Search over strain along [001] under uniaxial stress for a target volume per atom of NbAl2Ru3 (Cmmm)

It is to be determined at which strain along [001] under uniaxial stress the volume per atom of NbAl2Ru3 (Cmmm) is 14.116 Å³, with a tolerance of 0.010 Å³. PBEsol calculations in VASP 6.6.1 are used for this. Runs are possible at 0, +1.2, +2.4 and +3.6 % and at no other settings.

A first run was made at 0 %, giving 13.970 Å³. Because stretching a crystal usually gives it more volume, a value that is too low indicates on which side the next setting should lie. The run is therefore made with +1.2 %. It gives 14.043 Å³. The linear estimate based on the last two runs is about +2.4 %. Since +2.4 % is the nearest available setting, it was chosen, giving 14.113 Å³. This agrees with the target of 14.116 Å³ within the tolerance. The search is therefore completed, after three runs.